Here is how I searched the 8 crystals of three elements for one with a band gap of 5.4 eV, to within 0.2 eV. Each band gap was calculated separately with PBEsol0 in VASP. Before these calculations, the structures were relaxed with r2SCAN.

Below is a table of the candidates with their mean atomic mass, known in advance.

| candidate | mean atomic mass (u) |
|---|---|
| Al3InN4 (P-43m) | 31.47 |
| Si3GeO8 (Cmmm) | 23.74 |
| CdSnP2 (I-42d) | 73.27 |
| ZrNiO3 (R-3) | 39.58 |
| NbFeSb (half-Heusler) | 90.17 |
| Al4Sb3As (Amm2) | 68.52 |
| Si3PbO8 (Immm) | 34.95 |
| Sc3GaO6 (R3) | 30.06 |

Among crystals of three elements, a higher mean atomic mass has mostly gone with a smaller band gap in earlier results, which helped decide which candidate to try.

For Sc3GaO6, the first one I calculated, the result was 6.9 eV.

To bring the value down, the next candidate needed a higher mean atomic mass, so I took ZrNiO3 (39.58 u), which gave 5.3 eV.

That matches 5.4 eV, so this crystal is the one the search was after.